This record asks which of 12 crystals that contain germanium has an elastic constant C11 of 307.9 GPa, to within 10.0 GPa. The elastic constant C11 is calculated for one candidate at a time with PET-OMat-S in UPET. Earlier calculations give the following values of volume per atom for the candidates:

| candidate | structure | volume per atom (Å³) |
|---|---|---|
| LaCeFe2Ge2 | P4mm | 20.149 |
| Ge4SnC3 | P3m1 | 16.107 |
| Pt8Si3Ge | I4/mmm | 16.074 |
| NbSi3Ge3C | R3m | 18.669 |
| Si5Ge7 | P3m1 | 22.266 |
| MgGeAsP | R3m | 24.489 |
| Ge3C | R3m | 17.628 |
| WMoSi2Ge2 | P4mm | 14.490 |
| GeSn5N8 | I-4 | 14.695 |
| Si2Ge5C3 | R3m | 15.424 |
| Zr3Ag4Ge2 | P-62m | 18.853 |
| Lu2AgGe2 | P4/mbm | 20.681 |

Earlier work on crystals that contain germanium suggests that their volumes per atom and elastic constants C11 mostly move in opposite directions, a larger volume per atom going with a lower elastic constant C11. That guided the selection here.

MgGeAsP is calculated first and gives 56.7 GPa. To bring the value up, a candidate with a smaller volume per atom is needed. GeSn5N8, whose volume per atom is 14.695 Å³, gives 116.1 GPa. Too low. Moving to a smaller volume per atom, the search takes WMoSi2Ge2, at 14.490 Å³, which returns 327.0 GPa. The search ended without a match. On the results gathered and the rule that guided the search, the wanted crystal should have a volume per atom between 14.490 Å³ and 14.695 Å³, but none of the untried candidates falls in that range. The closest result was that of WMoSi2Ge2, at 327.0 GPa.